Finding the biaxial strain in the (0001) plane that gives LaAlH6 (R-3m) a chosen maximum zone-centre phonon frequency without LO shift

I tried to determine the biaxial strain in the (0001) plane at which LaAlH6 (R-3m) reaches a maximum zone-centre phonon frequency without LO shift of 1615.04 cm⁻¹, allowing a deviation of 2.00 cm⁻¹. All runs were done with PBEsol in VASP 6.6.1. Runs were possible only at -0.5, 0, +0.5 and +1 %, so I had to choose from these values.

The first calculation was at 0 %, and the result was 1622.55 cm⁻¹. With the value too high and only one point so far, I needed a second run to see the trend. At +0.5 % I got 1614.39 cm⁻¹. Since this lies within the tolerance, I took it as the final result and stopped. If I interpolate between the runs, exactly 1615.04 cm⁻¹ would be reached at about +0.460 %.